Question: which of 13 crystals that contain hafnium has a minimum direct gap of 2.402 eV, within 0.100 eV? The minimum direct gap is calculated with revPBE in SIESTA 5.4.2, one candidate at a time. Structures had been relaxed with PBEsol before these calculations.

For all candidates, the mean atomic mass is already available:

\begin{tabular}{lr}
\hline
candidate & mean atomic mass (u) \\
\hline
Sr2HfPbO6 (P4/mmm) & 65.69 \\
HfTiPb2O6 (Amm2) & 73.68 \\
Hf3TiO8 (P-4m2) & 59.28 \\
BaHf2PbO6 (P4/mmm) & 79.75 \\
Ba2HfPbO6 (P4/mmm) & 75.63 \\
BaSrHf2O6 (P4/mmm) & 67.79 \\
ZrHf3Se8 (Pmm2) & 104.87 \\
ZrHfSi2O8 (I-4) & 37.82 \\
HfTi3O8 (P2) & 37.51 \\
Sr2HfTiO6 (Pmm2) & 49.76 \\
Hf4Se3S5 (Cm) & 92.60 \\
HfTi3O8 (Cm) & 37.51 \\
HfSi4GeN8 (F-43m) & 33.97 \\
\hline
\end{tabular}

The choice uses a trend from earlier results for crystals that contain hafnium: where the mean atomic mass is higher, the minimum direct gap is mostly smaller.

The search starts with HfTi3O8 (Cm), which gives 3.010 eV. The result is above the target. A higher mean atomic mass is needed, so Sr2HfTiO6 (49.76 u) comes next and gives 2.803 eV. Drawing a straight line through the last two results gives a mean atomic mass of about 73.49 u. The closest remaining crystal is HfTiPb2O6, at 73.68 u, with 2.316 eV. This matches the target of 2.402 eV, so this crystal is the one sought. The search ends after three runs.